At which share of Si replaced by Ge does the band gap of Si3SnO8 (C2) reach 3.530 eV, within 0.040 eV? r2SCAN+D3(BJ) calculations in the unnamed plane-wave code answer this. Structures come from a prior relaxation with r2SCAN. Calculations are available only at 0, 33.3, 66.7 and 100 %.

Run one, at 0 %: 4.269 eV.

An extreme setting was tried first and returned a value above the target. The search continues on the one side left, with 33.3 %, which gives 3.919 eV.

By a linear estimate the target lies at about 70 %. The run at 66.7 %, the nearest setting, gives 3.665 eV.

Drawing a straight line through the last two points puts the target near 84 %. At 100 %, the nearest available setting, the value is 3.517 eV.

The value falls within the tolerance, and no further runs are needed.